At which thickness of a film with (101) faces does the surface energy of WSi2 (I4/mmm) reach 2.102 J/m², within 0.004 J/m²? Calculations with PBE in VASP 6.6.1 answer this. Calculations are available only at the following settings: 6, 9, 12 and 14.9 Å.

At 12 Å, the first calculation gives 2.113 J/m². This is too high, and a single run does not show which way to go. So a second run is made at 14.9 Å. It gives 2.103 J/m². That is close enough to 2.102 J/m², and the search stops after two runs.